# Tuning the product of resistivity and mean free path of TiSi2 (Fddd) by pressure

To find the pressure giving TiSi2 (Fddd) a product of resistivity and mean free path of 11.957 ×10⁻¹⁶ Ω m² (tolerance 0.006 ×10⁻¹⁶ Ω m²), a series of r2SCAN calculations was run in the unnamed plane-wave code. Only the settings 0, 2, 4 and 6 GPa can be run.

At 0 GPa, the calculated value is 12.039 ×10⁻¹⁶ Ω m². Starting from an end setting gave a result that is too high. The search therefore proceeds in the one direction left open, to 4 GPa, where the result is 11.941 ×10⁻¹⁶ Ω m². The target lies between the results at 0 GPa and 4 GPa, so the next run is at 2 GPa, between them. It gives 11.971 ×10⁻¹⁶ Ω m². Of the available settings, 2 GPa and 4 GPa are neighbours whose results lie on either side of the target of 11.957 ×10⁻¹⁶ Ω m², both outside the tolerance. 2 GPa gives the closest value, 11.971 ×10⁻¹⁶ Ω m². The target would be reached at about 2.9 GPa on a straight line between the two results.